For In7AsP6 (R3m), the density should reach 4.783 g/cm³, give or take 0.008 g/cm³. The setting varied is the biaxial strain in the (0001) plane, and each run uses PBEsol in VASP 6.6.1. Runs are available only at the following settings: -0.8, 0, +0.8 and +1.6 %.

At 0 %, the starting point, the result is 4.896 g/cm³. At this point the value is too high. We know that stretching a crystal usually lowers its density. Following that, the next choice is +0.8 %, and the result is 4.842 g/cm³. A linear estimate based on the last two runs suggests +1.67 %. Since +1.6 % is the nearest setting available, that is where the next run goes. It gives 4.788 g/cm³. This is close enough to 4.783 g/cm³, so no further runs are needed.

Here is the full list of runs, kept in the order in which they were made.

\begin{tabular}{lr}
\hline
strain (\%) & density (g/cm³) \\
\hline
0 & 4.896 \\
0.8 & 4.842 \\
1.6 & 4.788 \\
\hline
\end{tabular}